**Screening crystals of space group Cmmm for a target density of states near the Fermi level**

The task here is to pick out, from 11 crystals of space group Cmmm, one with a density of states near the Fermi level of 0.11 states/eV per atom to within 0.01 states/eV per atom. The density of states near the Fermi level is calculated one crystal after another, using LAK in VASP 6.6.1.

The table lists the mean nearest-neighbour distance of each candidate, known from previous calculations.

| candidate | mean nearest-neighbour distance (Å) |
|---|---|
| AgMo | 2.694 |
| ZrHf3C4 | 2.335 |
| ZrTiSi2 | 2.644 |
| TiTaSi2 | 2.586 |
| TiVSi2 | 2.528 |
| TiSi | 2.642 |
| NbCo2Mo | 2.680 |
| NbAl3 | 2.739 |
| TiNbGe2 | 2.641 |
| TiNbSi2 | 2.589 |
| Al4Ni3Pt | 2.524 |

For crystals of space group Cmmm, previous results show the density of states near the Fermi level is mostly higher where the mean nearest-neighbour distance is larger. We use this to pick the next candidate.

1. Candidate 1 is TiNbGe2, with a density of states near the Fermi level of 0.49 states/eV per atom.
2. Too high. Going to a smaller mean nearest-neighbour distance, I picked Al4Ni3Pt (2.524 Å), which gives 0.39 states/eV per atom.
3. That's too high, so next is a crystal with a smaller mean nearest-neighbour distance: ZrHf3C4, at 2.335 Å. It gives 0.11 states/eV per atom.

That matches the target of 0.11 states/eV per atom, and the search is done after three runs.